Out of 14 crystals that contain carbon, which one has a density of 5.85 g/cm³ (within 0.30 g/cm³)? To find out, we calculated the density for the candidates one after the other, using PBE+D3(BJ) in VASP.

For every candidate the mean atomic mass is already known, and we list it here.

| candidate | structure | mean atomic mass (u) |
|---|---|---|
| NbSbC2 | P6_3mc | 59.7 |
| Si4PbC7 | P-6 | 33.6 |
| NbBiC2 | P6_3mc | 81.5 |
| VSnBC | R3m | 48.1 |
| Li2C3 | C2/m | 10.0 |
| SnC3 | P-6m2 | 38.7 |
| Ga2CO | R3m | 41.9 |
| Nb2CS2 | R-3m | 52.4 |
| Sc2CO5 | Imm2 | 22.7 |
| TaBiC2 | P6_3mc | 103.5 |
| VBiC2 | P6_3mc | 71.0 |
| LiH3CO3 | Pna2_1 | 8.7 |
| Ti2CO2 | I-4m2 | 27.9 |
| HfSnPbC | Pmm2 | 129.1 |

For crystals that contain carbon, a higher mean atomic mass usually goes along with a higher density, based on earlier results. This helped us choose the next candidate.

1. For VBiC2, our first candidate, we get a density of 7.12 g/cm³.
2. This is higher than we want, so we went to Nb2CS2, whose mean atomic mass of 52.4 u is lower. We get 5.71 g/cm³.

So this is the crystal we were looking for.